Among 11 crystals of three elements, we look for a band gap of 7.259 eV, within 0.200 eV. The band gap of each candidate is calculated in turn, with HSE06@PBE in GPAW 26.7.0. The crystal structures were relaxed beforehand with a different method, LDA. We do know one thing in advance: the mean atomic mass of each candidate, listed below.

```
candidate         structure  mean atomic mass (u)
Na2SO4                 Fddd                    20
CsKCl2               P4/mmm                    61
LuGaO3                  R3c                    59
Hg4ICl7                  Pm                    98
MgCdSe2                P3m1                    74
AlPO4                C222_1                    20
RbCdCl3    cubic perovskite                    61
SrMgO2                 R-3m                    36
Sr4ICl7                  Pm                    60
CsPbI3     cubic perovskite                   144
Si2CO6                   C2                    18
```

For crystals of three elements, earlier results give a useful rule: the mean atomic mass and the band gap mostly move in opposite directions, so a higher mean atomic mass points to a smaller band gap. We let this guide the search.

The first candidate is LuGaO3, and its band gap comes out as 5.612 eV. To bring the result up, we pick a crystal with a lower mean atomic mass, namely SrMgO2 at 36 u. The calculation gives 5.422 eV. This is a reminder that mean atomic mass is only a guide. The result for SrMgO2 went the wrong way, and the search goes on. We fell short, so next comes Si2CO6, whose mean atomic mass of 18 u is lower. Its result is 8.449 eV. Too high. We therefore choose Na2SO4, with a higher mean atomic mass of 20 u, and obtain 7.381 eV. This crystal meets the target of 7.259 eV within the tolerance, so it is the one we were looking for. The search took four runs.